Using the unnamed code with HSEsol, we look for the biaxial strain in the (100) plane at which the minimum direct gap of MgTiGeO5 (Amm2) comes to 4.147 eV, to within 0.030 eV. Prior to these calculations, PBEsol was used to relax the structures. At settings other than 0, +1.5, +3 and +4.5 %, no runs can be done.

Starting at 0 % yields 4.563 eV. Too high: that was the outcome of the first run, made at the end of the available range. With the search now confined to one side, +1.5 % is tried next and gives 4.350 eV. Drawing a straight line through the last two points puts the target near +2.9 %, so +3 % comes next and gives 4.146 eV. This falls within the tolerance, so the search for 4.147 eV ends with three runs.

Each run named in the text is listed here, earliest first.

| strain (%) | minimum direct gap (eV) |
|---|---|
| 0 | 4.563 |
| 1.5 | 4.350 |
| 3 | 4.146 |